Calculations with r2SCAN in VASP 6.6.1 locate the share of O replaced by Cl that brings the maximum atomic spin moment of Ba2NbFeO6 (P4/mmm) to 3.99 μB, within 0.02 μB. The computed data cover only the settings 0, 4.17, 8.33 and 16.67 %.

At 8.33 % the result is 3.85 μB.

As the value is too low and the trend unknown, a second run at 0 % yields 3.99 μB. This meets the target within the tolerance and concludes the search.